Among 17 crystals of space group P1, one with a band gap of 1.1 eV, within 0.2 eV, is sought. Candidates are calculated one at a time with r2SCAN in the unnamed code. The geometries come from an earlier relaxation with PBE. The table gives the known mean atomic mass of each candidate.

```
candidate      mean atomic mass (u)
ZrHf3O8                          63
Al5Ga4In3As12                    69
Al3GaIn2N6                       39
Na3LiFe4Se8                      58
Sc2Al3CuO8                       26
Zr3HfO8                          48
Sn4S7O                           60
Mg2Zn2Si4P5N3                    31
Y2AlGa2InN6                      45
Fe4Ni3PdPt4                     107
Li4Ge2Se5S                       50
ScAlGa6O12                       34
Na3LiFe4O8                       27
ZrHfCN                           74
Sn4S3O5                          54
Mg2Zn2Si4P3N5                    28
CrW4MoN6                         81
```

Among crystals of space group P1, a higher mean atomic mass has mostly come with a smaller band gap in earlier results, which guides the selection. The first candidate is Na3LiFe4O8, with a band gap of 2.6 eV. Too high. Moving to a higher mean atomic mass, the next candidate is Li4Ge2Se5S (50 u), which gives 2.0 eV. A linear estimate from the last two results places the target near a mean atomic mass of 84 u. The closest remaining candidate is CrW4MoN6 (81 u), which gives 0.0 eV. Drawn through the last two results, a straight line meets the target at a mean atomic mass of about 64 u. Nearest among those left is ZrHf3O8, at 63 u. It yields 4.4 eV. A straight line through the two latest results suggests a mean atomic mass near 76 u. The remaining crystal closest to it is ZrHfCN (74 u), with a result of 0.0 eV. A straight line through the last two results puts the target at a mean atomic mass of about 71 u. Of the crystals left, Al5Ga4In3As12 comes nearest, at 69 u, and gives 1.0 eV. The crystal sought is thus found, its value meeting the target of 1.1 eV within the tolerance.